We have 13 films that contain tellurium. We want one with an ionisation energy of 4.7 eV, give or take 0.1 eV. Each candidate is calculated separately with LDA in VASP 6.6.1. Before these calculations, the crystal structures had been relaxed. The method for that was PBE. First, the known values. Earlier calculations give each candidate's band gap, as listed here.

```
candidate          crystal structure                    film  band gap (eV)
SnPbTeS(11-20)                   R3m                  11.0 Å           0.48
LiInTe2(110)                   I-42d                   9.2 Å           1.56
HgCdTe2(11-20)                   R3m                   9.4 Å           0.81
BeCdTeSe(11-20)                 P3m1                  12.5 Å           1.39
Na4MgTe2Cl2(100)              I4/mmm                   5.9 Å           1.87
KInTe2(101)                   I4/mcm                  11.3 Å           1.19
MgTe(110)                zinc blende                   6.9 Å           2.26
Ge2SnTe3(010)                     Cm                   8.6 Å           0.63
MgCdTe2(11-20)                   R3m                   9.3 Å           1.73
Ge4SnTe4S(010)                    Cm                   8.4 Å           0.76
Bi2Sb2Te3Se3(010)                 Cm                   8.4 Å           0.81
Ga2Ag2TeS3(110)                    –  8 Å, Te at the surface           1.56
ZnCdTeSe(11-20)                  R3m                  19.7 Å           0.84
```

Earlier results for films that contain tellurium show a trend. Those with a larger band gap mostly have a higher ionisation energy. We use this to guide the choice.

The search begins with Na4MgTe2Cl2(100). Its ionisation energy is 5.0 eV. The value is above the target. Next comes a crystal with a smaller band gap: BeCdTeSe(11-20), at 1.39 eV. Its result is 5.7 eV. The rule of thumb fails for BeCdTeSe(11-20). Its result is further from the target. The band gap is only part of the picture. Since the value is too high, we picked SnPbTeS(11-20), which has a smaller band gap of 0.48 eV. The result is 4.7 eV. This is close enough to 4.7 eV. So this crystal is the one we wanted.